At which biaxial strain in the (010) plane does HfNbCo4Si4 (Cmmm) have a mean nearest-neighbour distance of 2.321 Å, within 0.001 Å? We answer this question with LDA calculations in SIESTA. For this question, the available settings are 0, +0.8, +1.6 and +2.4 %, and we cannot compute any values in between.

At 0 %, our first run yields 2.313 Å. So far the result is too low. We know that stretching a crystal usually moves its atoms apart. This points to +0.8 %, which yields 2.320 Å. With 2.320 Å at +0.8 %, the search reaches its target. It needs two runs.